### Finding the strain along [010] under uniaxial stress that gives Al4SbAsP2 (Pmm2) the mean nearest-neighbour distance we want

This example shows how to search for the strain along [010] under uniaxial stress that brings the mean nearest-neighbour distance of Al4SbAsP2 (Pmm2) to 2.4378 Å, within 0.0008 Å. Each run is a PBEsol calculation in VASP. Each calculation has to use one of the settings listed here: -2, -1, 0, +1 and +2 %.

Starting at −1 %, we obtain 2.4294 Å. So far the value is too low. Since stretching a crystal usually moves its atoms apart, the next setting to try is +1 %, which gives 2.4373 Å. That falls within the tolerance, and the search is complete.